For NbS3 (P-1), the biaxial strain in the (001) plane is sought at which the band gap comes to 0.282 eV, within 0.005 eV. Each run is a calculation with PBEsol in SIESTA 5.4.2. Prior to these calculations, all structures were relaxed with HSE06+D3. The set of settings at which calculations were possible is limited to -1.6, -0.8, 0, +0.8 and +1.6 %.

A first run is made at 0 %, giving 0.305 eV. This value is too high. Since a single run does not indicate in which direction to proceed, a second calculation is made at -0.8 %, which yields 0.279 eV. The result is therefore within the tolerance, and the search concludes. An interpolation between the runs places the exact value of 0.282 eV at approximately -0.708 %.